Target: a film height of 7.413 Å for Bi3SbTe4Se2 (single layer), within 0.009 Å, set by biaxial strain in its plane. Runs use PBEsol in GPAW. The choice of setting is restricted to -0.75, 0, +0.75 and +1.5 %.

A first run at 0 % yields 7.350 Å. This is too low, and one run does not show which way to go, so a second run follows at -0.75 %. It gives 7.410 Å. The result is within the tolerance, so the search stops here, after two runs.